Which biaxial strain in the (010) plane brings the mean nearest-neighbour distance of ZnCdGeO4 (Imma) to 1.9877 Å, within 0.0005 Å? The answer is sought with MACE-MPA-0 in MACE 0.3.16. Calculations are available only at the following settings: 0, +0.5, +1 and +1.5 %.

We start at +1.5 % and obtain 1.9979 Å.

The value so far is too high. Since stretching a crystal usually moves its atoms apart, the next run moves to +0.5 %, which gives 1.9910 Å.

Drawing a straight line through the last two results puts the target near +0.02 %. At the nearest setting, 0 %, the result is 1.9876 Å.

This lies within the tolerance of the target, so the search ends after three runs.